This report follows a search among 11 crystals of two elements. The target is an effective hole mass of 0.780 mₑ within 0.040 mₑ, and we calculate each candidate with rev-vdW-DF2 in VASP 6.6.1. The candidates and their band gaps, known from earlier calculations, appear in the table.

<table>
<tr><th>candidate</th><th>structure</th><th>band gap (eV)</th></tr>
<tr><td>MgO</td><td>rock salt</td><td>4.76</td></tr>
<tr><td>InBr</td><td>Cmcm</td><td>1.12</td></tr>
<tr><td>AsI3</td><td>R-3</td><td>1.93</td></tr>
<tr><td>HO</td><td>P4_12_12</td><td>4.04</td></tr>
<tr><td>InCl</td><td>I4/mmm</td><td>1.55</td></tr>
<tr><td>Si3H</td><td>P-3m1</td><td>0.87</td></tr>
<tr><td>GeO</td><td>Cmc2_1</td><td>1.81</td></tr>
<tr><td>BaS</td><td>rock salt</td><td>2.11</td></tr>
<tr><td>SiGe</td><td>Pmm2</td><td>0.36</td></tr>
<tr><td>GaTe</td><td>C2/m</td><td>0.67</td></tr>
<tr><td>SnS2</td><td>CdI2 type</td><td>1.15</td></tr>
</table>

The search relies on earlier results for crystals of two elements, in which a larger band gap mostly comes with a larger effective hole mass.

Our first calculation, for Si3H, yields an effective hole mass of 0.309 mₑ. The last value lies below the target, so the next candidate needs a larger band gap. We choose SnS2 (1.15 eV), which gives 0.776 mₑ. This is the crystal in question, and the search ends after two runs.